Strain along [110] under uniaxial stress required for a given band gap of WO3 (P-42_1m)

At which strain along [110] under uniaxial stress does the band gap of WO3 (P-42_1m) come to 1.02 eV, within 0.01 eV? Calculations with PBEsol, performed in SIESTA 5.4.2, are used to answer this. Calculations are available only at the following settings: 0, +0.5, +1 and +1.5 %.

The starting point is +1 %. The result there is 0.97 eV. With the value too low and only one run available, the correct direction is unknown. A run at +0.5 % gives 0.91 eV. A straight line through the last two runs reaches the target at about +1.42 %. The nearest available setting is +1.5 %, which gives 1.02 eV. The result agrees with the target of 1.02 eV within the tolerance, so no further runs are needed.